Adjusting strain along [100] under uniaxial stress to reach a chosen effective electron mass in BaTiO3 (Amm2)

At which strain along [100] under uniaxial stress does the effective electron mass of BaTiO3 (Amm2) come to 1.022 mₑ, within 0.004 mₑ? Calculations with GLLB-SC, run in GPAW, are used to settle this. A prior relaxation with PBE provided the crystal structures on which these calculations are based. Runs are possible only at the following settings: 0, +1.5, +3 and +4.5 %.

A first calculation at 0 % yields 1.012 mₑ. With the starting setting at the edge of what is available and its result below the target, the search can only proceed in one direction. It moves to +3 %, where the calculation returns 1.096 mₑ. With the target enclosed by the runs at 0 % and +3 %, a setting in between, +1.5 %, is chosen next. It gives 1.030 mₑ. The search ends without a setting that satisfies the tolerance. Its best result comes from +1.5 %, at 1.030 mₑ. Since the target of 1.022 mₑ falls between the values for the adjacent settings 0 % and +1.5 %, a linear estimate between them puts the matching setting near +0.8 %.

The table below lists every run described above, in the order in which it was made.

\begin{tabular}{lr}
\hline
strain (\%) & electron mass (mₑ) \\
\hline
0 & 1.012 \\
3 & 1.096 \\
1.5 & 1.030 \\
\hline
\end{tabular}